# A search over biaxial strain in the (111) plane for a given Fermi velocity in Cs (bcc)

The aim here is a Fermi velocity of 5.30 ×10⁵ m/s for Cs (bcc), accurate to 0.01 ×10⁵ m/s, and the setting to vary is the biaxial strain in the (111) plane. All runs use PBEsol in GPAW 26.7.0. We should keep in mind that runs can only be made at the following settings: -3, -1.5, 0, +1.5 and +3 %.

We begin at 0 % and obtain 5.36 ×10⁵ m/s. We are too high, but one run does not show which direction lowers the value. A second run at −3 % gives 5.29 ×10⁵ m/s.

That meets the tolerance, and we can stop after two runs. Interpolated between the runs, the exact value of 5.30 ×10⁵ m/s would lie near −2.57 %.